Our question is simple to state: what biaxial strain in the (0001) plane brings the minimum direct gap of Si3Ge3N8 (P-6) to 3.20 eV, to within 0.03 eV? Calculations with AM05 in VASP will tell us. Before these calculations, the crystal structures had been relaxed with a different method, PBEsol. Runs are available at -2.25, -1.5, -0.75 and 0 % and at no other settings.

The first run, at 0 %, gives 3.15 eV.

The value from the first run, made at the end of the range, is too low. The remaining settings all lie on one side, so −0.75 % comes next. It yields 3.28 eV. None of the available settings gives a result within the tolerance. The target of 3.20 eV falls between the results for −0.75 % and 0 %, which are neighbours. The closest is 0 %, with 3.15 eV. Linear interpolation between the two results suggests the target would be met at about −0.29 %.